Here the search runs over 9 films with (11-20) faces, seeking a surface energy of 1.234 J/m² within 0.050 J/m². We compute one candidate at a time, with PBE in CP2K. The mean nearest-neighbour distance of each candidate is known from earlier calculations and is listed below.

```
candidate        crystal structure    film  mean nearest-neighbour distance (Å)
NbSiGeC(11-20)                P3m1   3.7 Å                               2.0556
TlSbTe2(11-20)                R-3m   4.5 Å                               2.9614
WN(11-20)                  WC type   4.3 Å                               2.1026
NiAuSn2(11-20)               P-3m1  12.5 Å                               2.6424
BaHfS3(11-20)                 P3m1   8.9 Å                               2.5629
AlInCdO4(11-20)                R3m   6.7 Å                               1.9815
Pb2PF(11-20)                  R-3m   8.3 Å                               2.5316
Cd2SeS(11-20)                  R3m   8.6 Å                               2.5516
ScAlN2(11-20)                  R3m   8.2 Å                               1.9212
```

Earlier results for films with (11-20) faces show that those with a larger mean nearest-neighbour distance mostly have a lower surface energy. This guides the choice of the next candidate.

We calculate ScAlN2(11-20) first and obtain 1.420 J/m². The result lies above the target. We therefore move to NbSiGeC(11-20), with a larger mean nearest-neighbour distance of 2.0556 Å, and obtain 1.220 J/m². This is the crystal we were looking for, and the search ends here.